Exercise: find the biaxial strain in the (001) plane for which the minimum direct gap of ZrO2 (P4_2/nmc) equals 5.882 eV to within 0.010 eV. We use G0W0@PBE, as implemented in VASP 6.6.1. The crystal structures were relaxed beforehand with PBE. Runs are possible only at the settings -3.6, -2.4, -1.2 and 0 %.

We begin at -1.2 %. The result is 5.789 eV.

The result is below the target. To learn which way the value moves, we run at -2.4 %. This gives 5.887 eV. The result agrees with the target 5.882 eV within the tolerance. We stop after two runs.